Screening films with (100) faces that contain oxygen by ionisation energy

Among 11 films with (100) faces that contain oxygen, we look for one with an ionisation energy of 2.581 eV, to within 0.100 eV. Each candidate is calculated in turn with PBEsol, using the unnamed code. The table below gives the band gap of the candidates, as found in earlier calculations.

| candidate | crystal structure | film | band gap (eV) |
|---|---|---|---|
| Sr2TaGaO6(100) | I4/m | 5.5 Å | 3.44 |
| Li2VAlO4(100) | Pmmn | 6.1 Å | 0.19 |
| YTaO4(100) | P2_1 | 5.1 Å | 2.97 |
| KLaTiO4(100) | P4/nmm | 5.7 Å | 2.37 |
| BeO(100) | P4_2/mnm | 11.5 Å | 5.90 |
| Sr2ZrTiO6(100) | I4/m | 11.2 Å | 3.02 |
| LaTaSi2O8(100) | I-4m2 | 3.4 Å | 1.87 |
| Ba2ZrO4(100) | I4/mmm | 6.3 Å | 2.41 |
| SrYCoO4(100) | I4mm | 3.7 Å | 0.21 |
| SrCaO4(100) | I422 | 12.1 Å | 2.40 |
| Ba2Cu2O3(100) | C2/m | 12.9 Å | 1.72 |

We are guided by earlier results for films with (100) faces that contain oxygen, in which those with a larger band gap mostly show a higher ionisation energy.

1. The search begins with LaTaSi2O8(100), whose ionisation energy turns out to be 6.731 eV.
2. We are above the target, so we move to a smaller band gap and take Li2VAlO4(100) (0.19 eV). The result is 2.595 eV.

So this is the crystal in question, and no further candidates need to be checked.